### Target elastic constant C13 in crystals of three elements: candidate search

10 crystals of three elements are candidates. Goal: elastic constant C13 78.2 GPa within 2.0 GPa. The elastic constant C13 of each is computed in turn with SevenNet-0 in SevenNet 0.13.0.

Previously calculated volumes per atom of the candidates are as follows.

| candidate | structure | volume per atom (Å³) |
|---|---|---|
| InAu2Sb | P-6m2 | 23.8 |
| Cd3Br4F2 | I4/mmm | 31.4 |
| MgHgBi | P4/nmm | 26.6 |
| MgGaCd | I-4m2 | 24.0 |
| ZnHg2S3 | P3m1 | 24.7 |
| AlIn6As7 | I-4m2 | 28.7 |
| Al4As3P | P3m1 | 22.9 |
| LaH2F | P6/mmm | 17.6 |
| MgMn2F6 | P-3m1 | 11.5 |
| Ni2BiSb | P-6m2 | 18.6 |

Guide for the choice: in earlier results on crystals of three elements, those with a larger volume per atom mostly had a lower elastic constant C13.

Starting with MgGaCd, the calculation gives 34.0 GPa.

Below target. MgMn2F6, whose volume per atom is smaller at 11.5 Å³, gives 87.5 GPa.

Above target. Ni2BiSb, whose volume per atom is larger at 18.6 Å³, gives 78.6 GPa.

This crystal matches the target of 78.2 GPa. The search ends after three runs.